Among 12 crystals of space group Pm, we look for a density of 8.1 g/cm³, allowing 0.2 g/cm³. Candidates are calculated one after another with MACE-MPA-0 in MACE.

Each candidate's mean atomic mass is already available, as shown below.

| candidate | mean atomic mass (u) |
|---|---|
| Mg2HgTeSeS | 81.31 |
| Ti4PtSi3 | 58.85 |
| Ga3In3As4P2 | 76.27 |
| Ga4Te2SeS | 80.64 |
| ZrTi2NbSi4 | 49.03 |
| Al2In2PN3 | 44.57 |
| CsRbP2H4O8 | 25.77 |
| NiCu3Ag2Sn2 | 87.81 |
| TiNiPt2Si4 | 76.13 |
| Fe3Pd5 | 87.45 |
| Ni2PdPtSi4 | 66.40 |
| Ca4Se3SO12 | 31.06 |

Since earlier results for crystals of space group Pm mostly pair a higher mean atomic mass with a higher density, we choose candidates accordingly.

Starting with TiNiPt2Si4, we obtain a density of 8.6 g/cm³. The result is above the target. Next is Ti4PtSi3, with a lower mean atomic mass of 58.85 u, giving 6.3 g/cm³. The result is below the target. Next is Ni2PdPtSi4, with a higher mean atomic mass of 66.40 u, giving 8.1 g/cm³. That matches the target of 8.1 g/cm³, so this is the crystal sought.